The aim is to find the biaxial strain in the (0001) plane at which Ga3InSe3S (P3m1) has a volume per atom of 24.21 Å³, to within 0.05 Å³. Calculations use LDA in SIESTA. The available runs cover -1.6, -0.8, 0, +0.8 and +1.6 % and no other settings.

Starting from 0 %, the calculation returns 23.96 Å³. Setting +0.8 % is tried next and gives 24.19 Å³. The choice follows from the last result being too low, since stretching a crystal usually gives it more volume. This is within the tolerance, so the search stops here.